# Screening crystals of three elements for a chosen minimum direct gap

Our goal is a crystal with a minimum direct gap of 3.741 eV, allowing 0.050 eV either way. There are 9 crystals of three elements to choose from, and each calculation, done with revTPSS in VASP 6.6.1, covers one of them. Before these calculations, the crystal structures had been relaxed with r2SCAN.

The table below gives the mean atomic mass of each candidate, which is known beforehand.

| candidate | mean atomic mass (u) |
|---|---|
| GeSnO4 (Pnc2) | 43 |
| Mg4ZnO5 (I4/mmm) | 24 |
| Zr3Si3N8 (R3) | 34 |
| AlGa4Sb5 (Imm2) | 91 |
| BaMg2As2 (I4/mmm) | 67 |
| Hf2N2O (Cc) | 80 |
| Al4GaSb5 (Imm2) | 79 |
| TiMnO3 (R-3) | 30 |
| AlSiP3 (Pnma) | 30 |

To choose the next candidate, we use a trend from earlier results for crystals of three elements: where the mean atomic mass is higher, the minimum direct gap is mostly smaller.

First up is AlGa4Sb5, with a result of 0.419 eV. Being below the target, the result points to a lower mean atomic mass. For Mg4ZnO5 (mean atomic mass 24 u), the calculation gave 3.759 eV. This crystal fits the target, and the search is done.